The objective is a volume per atom of 14.968 Å³ for CoPt3 (Cu3Au type), to within 0.020 Å³, by adjusting the biaxial strain in the (110) plane. Each run is a PET-OMat-S calculation in UPET. Only the following settings can be evaluated: -1, 0, +1 and +2 %.

At 0 %, the initial run gives 14.631 Å³. With the result too low, the next setting is chosen on the side indicated by physics: stretching a crystal usually gives it more volume. The run at +1 % returns 14.799 Å³. A linear estimate from the last two runs places the target near +2.0 %. The run is therefore made at +2 %, the closest available setting, and gives 14.979 Å³. The result is close enough to the target, and the search stops after three runs.